We want the lattice parameter a of SiGeO4 (P-6m2) to be 5.4023 Å, within 0.0040 Å. The question is which pressure gives this. Calculations with LAK in VASP answer it. Calculations are available only at 0, 2, 4 and 8 GPa.

We start at 0 GPa. The result is 5.4501 Å. We have a value that is too high. It is known that pressure usually shortens the lattice parameters. This points to 2 GPa as the next setting. That run gives 5.4257 Å. Fit a straight line to the last two points. The target falls at about 3.9 GPa. So the next run is at 4 GPa. It gives 5.4026 Å. This is within the tolerance, so the search ends.